# Tuning the volume per atom of MnSnPN (P3m1) by strain along [1-100] under uniaxial stress

Goal: a volume per atom of 16.84 Å³ for MnSnPN (P3m1), within 0.01 Å³, set by strain along [1-100] under uniaxial stress. All runs are MACE-MPA-0 calculations in MACE. Only the following settings are available for runs: -1, -0.5, 0, +0.5 and +1 %.

The first run, at 0 %, gives 16.78 Å³. The value is too low. Since stretching a crystal usually gives it more volume, the next run uses +0.5 %, which gives 16.81 Å³. A straight-line estimate gives about +1.00 %. The nearest setting, +1 %, yields 16.84 Å³. The target is met within the tolerance, which ends the search.